The aim is to find, among 12 crystals that contain lead, a crystal whose elastic constant C12 is 112 GPa to within 3 GPa. The elastic constant C12 was computed with SevenNet-0 in SevenNet 0.13.0, one candidate at a time. The following table lists the mean nearest-neighbour distance of each candidate, taken from earlier calculations.

```
candidate,mean nearest-neighbour distance (Å)
GeSnPb6C6 (R3m),2.33
CaHf2PbO6 (P4/mmm),2.22
Cu2SnPbTe4 (I-4),2.70
RePbF6 (R-3m),2.07
TiTaPb2O6 (Fm-3m),2.19
Fe2SnPbO6 (P4/mmm),2.09
Ca6SnPbO2 (Fm-3m),2.63
ScAlSnPbO6 (R3),2.05
Cd3PbSe4 (R3m),2.72
BaHf2PbO6 (P4/mmm),2.26
BaPbS2 (R-3m),3.10
Sc4ZnPb (P-6m2),2.96
```

The choice is guided by earlier results for crystals that contain lead: those with a larger mean nearest-neighbour distance mostly have a lower elastic constant C12. The search begins with CaHf2PbO6. Its elastic constant C12 is 86 GPa. The value lies below the target. A crystal with a smaller mean nearest-neighbour distance is therefore next: ScAlSnPbO6, whose mean nearest-neighbour distance is 2.05 Å. It gives 113 GPa. This crystal satisfies the target of 112 GPa, which ends the search.